# Finding the pressure at which WMoS4 (P-6m2) reaches a target static permittivity

At which pressure does the static permittivity of WMoS4 (P-6m2) come to 12.6, within 0.1? This was determined from PBE+D3(BJ) calculations in VASP. Within this study, runs can be made at 0, 1.5, 3 and 6 GPa and at no other setting.

At 0 GPa, the initial calculation yields 12.3.

1.5 GPa was tried next, because the first run, made at the end of the range of settings, gave a value that was too low and left candidates on one side only. It gave 12.7. The result agrees with the target of 12.6 within the tolerance, so the search stopped here.